At which pressure does the bulk modulus of MgAgSb (half-Heusler) come to 70 GPa, to within 1 GPa? This question is addressed through PET-OMAD-S calculations carried out in UPET. Only the settings 0, 1.5, 3 and 6 GPa are open to calculation in the present work.

The initial run was made at 3 GPa and produced 76 GPa. The value exceeds the target, but from one run it cannot be told which way to go. A second calculation at 6 GPa was carried out for this reason and yielded 90 GPa. A straight line through the last two runs reaches the target at about 1.7 GPa. The nearest available setting is 1.5 GPa, which gave 69 GPa. The search is therefore complete, having required three runs in total.

All of the runs discussed in this section are collected below in chronological order.

```
pressure (GPa)  bulk modulus (GPa)
3                               76
6                               90
1.5                             69
```